This section concerns the biaxial strain in the (10-10) plane needed for the volume per atom of MgZnO2 (R3m) to reach 11.67 Å³, within a tolerance of 0.02 Å³. I ran rigid-ion Morse calculations in LAMMPS at successive settings. Calculations can be carried out only at the following settings: -2, -1, 0, +1 and +2 %.

I started the search at 0 %, which gave 11.88 Å³. The value obtained so far was too high. Since stretching a crystal usually gives it more volume, I chose -2 % as the next setting, which gave 11.68 Å³. The result agrees with the target within the tolerance, and the search was complete after two runs.